The question here is which biaxial strain in the (0001) plane brings the mean nearest-neighbour distance of Mg2ZnO3 (P3m1) to 1.977 Å within 0.001 Å, and we address it with PET-OMat-S in UPET. Because the runs could be performed only at -2.4, -1.6, -0.8 and 0 %, the search for the wanted value is restricted to these settings.

We begin at 0 %, which yields 1.997 Å. The value so far was too high. Because stretching a crystal usually moves its atoms apart, the next run used -0.8 %, which gave 1.990 Å. The straight line through the two latest points crosses the target at about -2.29 %, and the nearest available setting, -2.4 %, yields 1.977 Å. This meets the target of 1.977 Å within the tolerance, and the search stops.